## The pressure required for a target mean nearest-neighbour distance in AlIr (CsCl type)

To locate the pressure that brings the mean nearest-neighbour distance of AlIr (CsCl type) to 2.5938 Å (tolerance 0.0010 Å), we carried out a series of PBE calculations with ABINIT. Calculations are available only at the following settings: 0, 2.5, 5 and 7.5 GPa.

The search started at 0 GPa with a result of 2.6116 Å. It is known that pressure usually brings the atoms closer together. As the value so far was too high, the search moved to 5 GPa, where the result was 2.5938 Å. This agrees with the target of 2.5938 Å within the tolerance, and the search ends after two runs.